This section searches 14 films with (11-20) faces that contain phosphorus for an electron affinity of 4.78 eV within 0.03 eV, calculating one candidate at a time with LDA in CP2K 2026.2. The following table lists the candidates together with their band gap, taken from earlier calculations.

```
candidate	crystal structure	film	band gap (eV)
AlGaPN(11-20)	R3m	7.1 Å	0.990
ZnAlPS(11-20)	–	13 Å, P at the surface	1.702
Al2PN(11-20)	P3m1	8.7 Å	1.134
AlGaSbP(11-20)	R3m	8.2 Å	0.890
GaInP2(11-20)	R3m	7.9 Å	0.923
Ga2SbP(11-20)	P3m1	8.1 Å	1.024
In2AsP(11-20)	P3m1	8.4 Å	1.260
Zn7Al7Sb2P5S7(11-20)	–	13 Å, Sb at the surface	1.527
GaTlAsP(11-20)	R3m	6.2 Å	0.381
B2PN(11-20)	R3m	5.8 Å	1.062
Ga2AsP(11-20)	R3m	3.9 Å	1.611
GaInSbP(11-20)	P3m1	8.4 Å	0.928
Zn7Al7As2P5S7(11-20)	–	13 Å, As at the surface	1.707
Zn7Al7P5S7N2(11-20)	–	13 Å, N at the surface	1.641
```

Among films with (11-20) faces that contain phosphorus, a larger band gap has mostly gone with a smaller electron affinity in earlier results, and the choice is made accordingly.

1. For Zn7Al7Sb2P5S7(11-20), the first candidate, the calculation gives 4.12 eV.
2. The value lies below the target. Choosing a smaller band gap, the next candidate is GaTlAsP(11-20) at 0.381 eV, giving 4.80 eV.

This crystal is therefore the one sought, and the search ends.